Which of 13 crystals that contain silicon has an estimated Vickers hardness of 5.12 GPa, give or take 0.09 GPa? To answer this, we calculate the estimated Vickers hardness of one candidate after another, using GFN1-xTB in tblite.

From earlier calculations we know the volume per atom of each candidate, and these values are collected in the table that follows.

| candidate | volume per atom (Å³) |
|---|---|
| SiGe (P3m1) | 23.094 |
| Si2Ge3Sn3 (P3m1) | 26.595 |
| Si4Ge3Sn (P-43m) | 23.982 |
| Si7Ge5 (P3m1) | 22.906 |
| Si4Ge3C (P-43m) | 19.484 |
| Si4Ge5Sn (Cm) | 23.920 |
| Si5Ge3Sn2 (R3m) | 24.600 |
| Si2Ge3Sn3 (Fmm2) | 26.592 |
| Si3Sn (C2/m) | 23.898 |
| Si4Ge5Sn (Imm2) | 23.901 |
| Si5Sn (Imm2) | 23.263 |
| Si9Ge2Sn (Fmm2) | 24.182 |
| Si3Ge5Sn4 (Cm) | 26.122 |

Since earlier results for crystals that contain silicon show that those with a larger volume per atom mostly have a lower estimated Vickers hardness, we let the volume per atom guide our choice. The calculation for Si9Ge2Sn, our first candidate, yields 4.52 GPa. The result lies below the target. Following the rule of thumb, we pick a crystal whose volume per atom is smaller, namely Si5Sn (23.263 Å³), and obtain 5.99 GPa. From the last two results, a linear estimate gives a volume per atom of roughly 23.807 Å³. Among the candidates left, Si3Sn is nearest with 23.898 Å³. The result is 5.47 GPa. Too high. A crystal with a larger volume per atom should bring us closer, so we try Si4Ge5Sn (Cm) with 23.920 Å³, which gives 5.38 GPa. The result lies above the target. Following the rule of thumb, we pick a crystal whose volume per atom is larger, namely Si4Ge3Sn (23.982 Å³), and obtain 5.14 GPa. This is the crystal we wanted, found after five runs.